Calculations with r2SCAN in the unnamed plane-wave code are used to locate the pressure at which the basal-plane product of resistivity and mean free path of Sc (hcp) equals 14.45 ×10⁻¹⁶ Ω m² to within 0.06 ×10⁻¹⁶ Ω m². Runs are available only at 0, 1.5, 3 and 4.5 GPa.

A first calculation at 0 GPa yields 15.03 ×10⁻¹⁶ Ω m². With the first run at an end of the range and its result too high, the remaining candidates lie on one side. 3 GPa is run next and gives 14.32 ×10⁻¹⁶ Ω m². Between 0 GPa and 3 GPa lies the target, so 1.5 GPa is run and gives 14.62 ×10⁻¹⁶ Ω m². No setting meets the target. The neighbours 1.5 GPa and 3 GPa bracket 14.45 ×10⁻¹⁶ Ω m² without either falling within the tolerance. 3 GPa comes closest, at 14.32 ×10⁻¹⁶ Ω m², and linear interpolation places the target near 2.4 GPa.